The aim was to find the biaxial strain in the (001) plane for which the in-plane stress of MnFe3B4 (Pm) equals 4.900 GPa to within 0.900 GPa. To this end, PBEsol calculations were run with GPAW. For this search, computations are limited to the settings -2, -1, +1 and +2 %.

At -1 %, a value of -4.901 GPa was obtained in the first run. A value that is too low has been obtained up to this point. Since more stretching needs more tensile stress, the setting +1 % is selected next, and the result is 4.671 GPa. This lies within the tolerance, and the search is ended.